This section searches 13 crystals of three elements for a shear modulus of 103.59 GPa within 4.00 GPa, calculating one candidate at a time with PBEsol in VASP 6.6.1.

From earlier calculations, the mean nearest-neighbour distance of the candidates is as follows.

| candidate | mean nearest-neighbour distance (Å) |
|---|---|
| ZnCd3S4 (P-4m2) | 2.4553 |
| CuAgCl2 (P4/mmm) | 2.6294 |
| KLiI2 (P4/mmm) | 3.2944 |
| Ti3Co4Cu (R-3m) | 2.4322 |
| PdPt2Te6 (R-3) | 2.6921 |
| Si2PbC3 (I-4m2) | 1.9631 |
| Cd4Se3S (Cm) | 2.5838 |
| SiGe2Pb (Pmm2) | 2.5137 |
| KSnBi (P6_3mc) | 3.1856 |
| Nb2VB6 (R-3m) | 1.9560 |
| Y3SnC (Pm-3m) | 2.6164 |
| Mg3AsH3 (Pm-3m) | 2.4496 |
| GaIn3N4 (Cm) | 2.0491 |

Among crystals of three elements, a larger mean nearest-neighbour distance has mostly gone with a lower shear modulus in earlier results, and the choice is made accordingly. GaIn3N4 is calculated first and gives 62.17 GPa. Too low a result calls for a smaller mean nearest-neighbour distance. The candidate Nb2VB6, at 1.9560 Å, gives 223.16 GPa. By a linear estimate, the target corresponds to a mean nearest-neighbour distance of about 2.0251 Å. The candidate nearest to this, Si2PbC3 at 1.9631 Å, yields 120.46 GPa. For the target of 103.59 GPa, the required mean nearest-neighbour distance lies between 1.9631 Å and 2.0491 Å, as follows from the results collected and the rule applied in the search. No untried candidate has a mean nearest-neighbour distance within these bounds, so the search closes with no match. The closest result was that of Si2PbC3, 120.46 GPa.